The task is to find a biaxial strain in the (0001) plane for VPtSe3S (P3m1). At that biaxial strain in the (0001) plane, the mean nearest-neighbour distance should be 2.448 Å, within 0.001 Å. Calculations with PBE+D3(BJ) in VASP answer this. The settings at which a calculation may be performed are restricted to -4.5, -3, -1.5 and 0 %.

The first result is 2.470 Å. It comes from the run at 0 %. So far the result was too high. It is known that stretching a crystal usually moves its atoms apart. That pointed to -1.5 % as the next setting. The run gave 2.461 Å.

A linear estimate from the last two runs points to about -3.7 %. The run at -3 % is the nearest possible. Its value is 2.453 Å. A straight line through the last two runs reaches the target at about -3.9 %. The nearest available setting is -4.5 %. It gives 2.448 Å. The target is met within the tolerance. That ends the search after four runs.